# A screen of films that contain titanium by ionisation energy

The question addressed here is which of 12 films that contain titanium reaches an ionisation energy of 8.714 eV, allowing a deviation of 0.100 eV. Candidates were calculated singly with HSEsol in VASP. Structural relaxation was carried out beforehand with PBEsol, and the resulting structures were used without further change.

The band gap of each candidate is known from earlier calculations and is listed in the table below.

```json
[
  {"candidate": "ZrTiO4(100)", "crystal structure": "I-4m2", "film": "5.8 Å", "band gap (eV)": 4.15},
  {"candidate": "HfTiSe4(010)", "crystal structure": "Pc", "film": "19.4 Å", "band gap (eV)": 0.84},
  {"candidate": "TiGeO4(100)", "crystal structure": "Pmn2_1", "film": "5.8 Å", "band gap (eV)": 4.59},
  {"candidate": "TiSiN2O(010)", "crystal structure": "Cc", "film": "11.6 Å", "band gap (eV)": 3.12},
  {"candidate": "TiSiO4(100)", "crystal structure": "Cmmm", "film": "12.5 Å", "band gap (eV)": 2.74},
  {"candidate": "HfTiO4(110)", "crystal structure": "I4_1md", "film": "7.1 Å", "band gap (eV)": 4.18},
  {"candidate": "TiSiC2(11-20)", "crystal structure": "P3m1", "film": "4.9 Å", "band gap (eV)": 1.20},
  {"candidate": "Sr2TiO4(001)", "crystal structure": "I4/mmm", "film": "18.8 Å", "band gap (eV)": 3.49},
  {"candidate": "TiGe2O6(001)", "crystal structure": "C2", "film": "5.8 Å", "band gap (eV)": 4.14},
  {"candidate": "TiO2(100)", "crystal structure": "I4_1/amd", "film": "5.7 Å", "band gap (eV)": 3.63},
  {"candidate": "Ti4SeO7(100)", "crystal structure": "–", "film": "12 Å, Se at the surface", "band gap (eV)": 2.21},
  {"candidate": "MgHfTiO5(001)", "crystal structure": "C2/m", "film": "10.1 Å", "band gap (eV)": 3.33}
]
```

In earlier results for films that contain titanium, crystals with a larger band gap have mostly shown a higher ionisation energy. This observation is used to choose among the candidates. For TiGeO4(100), the first candidate, the calculated ionisation energy is 9.170 eV. To lower the result, a candidate with a smaller band gap is needed. ZrTiO4(100), at 4.15 eV, gives 7.744 eV. Linear estimate from the last two results: a band gap of about 4.45 eV. The closest remaining candidate is HfTiO4(110), at 4.18 eV. It gives 8.768 eV. Since the value is within the tolerance, this crystal is identified as the one sought, and no further candidates need to be examined.